**Finding the biaxial strain in the (001) plane at which ZnAl2SnN4 (Pm) reaches a set band gap**

For ZnAl2SnN4 (Pm), the band gap depends on the biaxial strain in the (001) plane. Runs with r2SCAN in GPAW find the biaxial strain in the (001) plane that gives 1.204 eV, within 0.008 eV. The available settings are -1, 0, +1 and +2 %. No other setting can be run.

First run at 0 %. Result: 1.251 eV. The value is too high. One run does not show the direction. A second run at +1 % gives 1.199 eV. The result is close enough to the target. No further run is needed.